The question is at which thickness of a film with (110) faces the mean nearest-neighbour distance of GaN (zinc blende) reaches 1.88 Å, to within 0.01 Å. We answer it by calculation with r2SCAN in the unnamed plane-wave code. It is worth stating the constraint explicitly: the only settings available for runs are 4.9, 8.1, 11.3 and 14.6 Å.

We begin at 8.1 Å and obtain 1.90 Å.

The result lies above the target, and one run alone does not tell us the direction. At 4.9 Å we get 1.87 Å. That lies within the tolerance of the target, so the search ends here.